At what pressure does the band gap of InB7N8 (Cmm2) come to 2.444 eV, within a tolerance of 0.004 eV? Calculations with rev-vdW-DF2 in Quantum ESPRESSO are used to find out. Calculations for this entry are available only at 0, 2, 4 and 8 GPa.

The search begins at 0 GPa, where the result is 2.516 eV. Too high at the extreme setting, so the next run moves inward. At 2 GPa the result is 2.464 eV. Since the target has not yet been reached, the search continues in the same direction to 4 GPa, where the result is 2.444 eV. The value is close enough to the target of 2.444 eV, which ends the search after three runs.